At which share of Mg replaced by Cd does the lattice parameter c of MgZnO2 (Pmmm) come to 9.643 Å, within 0.040 Å? We answer this with calculations using MACE-MPA-0 in MACE. We restrict the calculations to the settings 0, 33.3, 66.7 and 100 %, since the setup admits no others.

The first run, at 66.7 %, gives 9.540 Å. The result falls short of the target. We test 0 % to learn which way the value moves and get 9.111 Å. The direction is wrong. We switch to the other side with a run at 100 %, which yields 9.744 Å. The search ends without a match. Settings 66.7 % and 100 % sit next to each other and their results enclose 9.643 Å, yet both miss the tolerance. The nearer one is 100 % at 9.744 Å. Interpolating linearly between them gives roughly 84 %.